# Finding the share of Cd replaced by Mg that sets the maximum zone-centre vibration frequency of Cd6Te5Se (P31m)

Worked exercise: using PET-OMat-S in UPET 0.3.1, determine the share of Cd replaced by Mg for which the maximum zone-centre vibration frequency of Cd6Te5Se (P31m) equals 254.1 cm⁻¹ to within 0.9 cm⁻¹. It should be borne in mind that the computations are limited to 16.7, 50, 83.3 and 100 %.

At 83.3 % the calculation gives 257.1 cm⁻¹. We are above the target, but with only one point we cannot say which way to move. A run at 100 % gives 269.3 cm⁻¹.

The last step went the wrong way, so the next run is on the other side, at 50 %. It gives 253.6 cm⁻¹. That result is close enough to the target of 254.1 cm⁻¹, and the search ends after three runs.